We want a density of 6.898 g/cm³ for GeSn3O8 (I-42m), within 0.020 g/cm³. The setting to change is the biaxial strain in the (001) plane. All runs are PBEsol calculations in the unnamed plane-wave code. The available settings are -2.4, -1.2, 0, +1.2 and +2.4 %. Runs at any other setting are not possible.

The first setting is 0 %. It gives 7.088 g/cm³.

The last run gives a value that is too high. The next setting follows from the fact that stretching a crystal usually lowers its density. It is +2.4 %, and it gives 6.903 g/cm³.

That is within the tolerance, so the search stops here.